### Which value of the pressure gives CsF (rock salt) the required Poisson's ratio

Let us find the pressure at which CsF (rock salt) reaches a Poisson's ratio of 0.349, to within 0.002. We try settings one at a time, calculating each with VASP 6.6.1 at the PBEsol level. The available settings are limited to 0, 1, 2 and 3 GPa.

Our first try is at 0 GPa, and it comes out at 0.315. We began at one end of the range and got a value below the target. The search can only continue in one direction now. Trying 1 GPa gives 0.334. A linear estimate from the last two runs puts the target at roughly 1.8 GPa. The nearest setting we can use is 2 GPa, which gives 0.350. We are within the tolerance now, and the search stops.